Crystals of four elements: search for a given elastic constant C12

Goal: find among 16 crystals of four elements a crystal whose elastic constant C12 is 94 GPa, within 5 GPa. Each candidate was calculated separately with r2SCAN in VASP.

Earlier calculations had given the mean nearest-neighbour distance for every candidate, as shown in the following table.

```
candidate,structure,mean nearest-neighbour distance (Å)
Ba2PdWO6,Fm-3m,2.1541
MgHg2Te2Se,P3m1,2.7163
Sr2LuFeO6,Fm-3m,2.0735
Ba2ZrTiO6,P4/mmm,2.1874
GaIn2SbP2,P3m1,2.5062
Be4CdSe3S2,I-4m2,2.2286
MnCoRhGe,F-43m,2.5537
InSiCN,P3m1,1.8952
ZrTiPb2O6,P4/mmm,2.1488
Cu2HgSiTe4,I-42m,2.5964
Sr6BiSbN2,Fm-3m,2.8220
Au2HgSiTe4,I-42m,2.6439
Al2GaInSb4,P-4m2,2.6952
Al3BiSbAs,P3m1,2.5859
CuSnPF,P4/mmm,2.2456
Mg3HgSeS3,P3m1,2.4856
```

Among crystals of four elements, a larger mean nearest-neighbour distance had mostly gone with a lower elastic constant C12 in earlier results, and we chose candidates accordingly.

1. A first calculation for Mg3HgSeS3 gave 47 GPa.
2. Since the result was too low, we chose Be4CdSe3S2, with a smaller mean nearest-neighbour distance (2.2286 Å). Its result was 28 GPa.
3. The result for Be4CdSe3S2 moved away from the target, against the rule of thumb, so the mean nearest-neighbour distance was not all that counted. The search went on. Since the result was too low, we chose Sr2LuFeO6, with a smaller mean nearest-neighbour distance (2.0735 Å). Its result was 86 GPa.
4. Too low. The next candidate, InSiCN, had a smaller mean nearest-neighbour distance of 1.8952 Å and came out at 95 GPa.

The result was within the tolerance, and the search ended with this crystal.